This search looked among 9 crystals of space group R-3m that contain nickel for one with an elastic constant C33 of 264 GPa, within 3 GPa. Candidates were calculated one after another using EAM in LAMMPS. Earlier calculations had already given the mean nearest-neighbour distance for every candidate, as shown in the following table.

| candidate | mean nearest-neighbour distance (Å) |
|---|---|
| Ni2Cu5 | 2.53 |
| Zr2FeNi3 | 2.57 |
| NiAgPt2 | 2.59 |
| Fe2CoNi2 | 2.51 |
| Co3Ni3Cu2 | 2.45 |
| Co2Ni4Pd | 2.50 |
| Fe2NiPt | 2.52 |
| NiAg | 2.73 |
| FeCo2Ni4 | 2.50 |

Among crystals of space group R-3m that contain nickel, a larger mean nearest-neighbour distance mostly went with a lower elastic constant C33 in earlier results, and the search made use of this.

The search began with Fe2CoNi2, whose elastic constant C33 came out as 298 GPa. The value exceeded the target, so the search moved to a larger mean nearest-neighbour distance, taking NiAgPt2 (2.59 Å). It gave 226 GPa. Being too low, this pointed to a crystal with a smaller mean nearest-neighbour distance. The choice was Fe2NiPt, with 2.52 Å, and it gave 267 GPa. The value was within the tolerance, so this crystal was taken as the result of the search.